Which thickness of a film with (110) faces brings the ionisation energy of HfC (zinc blende) to 4.17 eV? We accept anything within 0.03 eV. To find out, we run HSE06 in VASP 6.6.1. One point on the geometry. The structures come from an earlier relaxation with PBE. The catch is that runs exist for 3.6, 7.1, 10.7 and 14.3 Å and for nothing in between.

The search begins at 10.7 Å, which gives 3.60 eV. We are below the target. To learn which way to move, we run at 14.3 Å. The result is 3.56 eV. Wrong direction. The next run is at 7.1 Å, on the other side. The result is 3.74 eV. The trend is right. We just need more of it, so we run at 3.6 Å. That gives 4.18 eV. This is close enough to 4.17 eV. We are done, after four runs.